The target was a density of 8.698 g/cm³ for RuSi (CsCl type), with a tolerance of 0.020 g/cm³, and the setting to find was the biaxial strain in the (110) plane. All runs used PBEsol in VASP 6.6.1. The set of settings open to calculation was -1.5, 0, +1.5 and +3 %, and nothing else.

The starting point was -1.5 %, and the run there gave 8.840 g/cm³. The result so far was too high, and stretching a crystal usually lowers its density. That pointed to +1.5 % as the next setting, which gave 8.556 g/cm³. From a linear estimate based on the last two runs, the target lay at about 0.0 %. I used 0 %, the nearest setting available, and got 8.698 g/cm³. That was within the tolerance of the target, so the search stopped there.

All runs mentioned so far are collected below in the order they were carried out.

| strain (%) | density (g/cm³) |
|---|---|
| -1.5 | 8.840 |
| 1.5 | 8.556 |
| 0 | 8.698 |